### Target density of states near the Fermi level within crystals of space group P-6m2 that contain arsenic

Sought among 11 crystals of space group P-6m2 that contain arsenic: a density of states near the Fermi level of 0.313 states/eV per atom, within 0.020 states/eV per atom. Candidates are calculated one at a time with PBEsol in GPAW.

Each candidate's mean nearest-neighbour distance is already known from earlier calculations:

```
candidate   mean nearest-neighbour distance (Å)
CdGeAs4P2                                  2.60
Cu4As2Se                                   2.33
Cd2AsI                                     2.88
Y2AlAs3                                    2.80
Cd4CuAs3                                   2.73
AgSn2AsBr2                                 2.87
Zn4CuAs3                                   2.59
Mn2AsN                                     2.12
Ca3TiAs2C                                  2.60
Ca3VAs2C                                   2.57
Y2TlAs3                                    2.88
```

The search is guided by earlier results for crystals of space group P-6m2 that contain arsenic: where the mean nearest-neighbour distance is larger, the density of states near the Fermi level is mostly lower. First candidate: Y2AlAs3, 0.204 states/eV per atom. Since the result falls short, the next pick has a smaller mean nearest-neighbour distance: Cd4CuAs3 at 2.73 Å, yielding 0.321 states/eV per atom. Match found after two runs: this crystal meets 0.313 states/eV per atom within tolerance.